Among 9 crystals that contain sulfur, one with a density of 5.7 g/cm³, within 0.1 g/cm³, is sought. Candidates are calculated one at a time with PET-MAD-S 1.6+D3(BJ) in UPET.

Known values of mean atomic mass for the candidates:

```
candidate    structure  mean atomic mass (u)
In2SeS           P-3m1                  85.2
Li6La2SeC2S         Cm                  37.9
PbS2          P4_2/nmc                  90.4
Zn5Se4S            R3m                  67.5
Y2Ti2S2O5       I4/mmm                  38.0
HfSn3SeS7         P3m1                  69.8
Cd3SeS2           P3m1                  80.1
SnSeS               Cm                  76.6
ZrSnS4           P-4m2                  56.4
```

In earlier results for crystals that contain sulfur, mean atomic mass and density mostly rise together, a higher mean atomic mass coming with a higher density. The next candidate is chosen accordingly. The search starts with Y2Ti2S2O5: 4.3 g/cm³. That is too low, so a crystal with a higher mean atomic mass comes next: In2SeS, with 85.2 u. It gives 5.1 g/cm³. The value is too low, so PbS2 is tried next for its higher mean atomic mass of 90.4 u. It gives 5.7 g/cm³. The search therefore ends here with the crystal sought.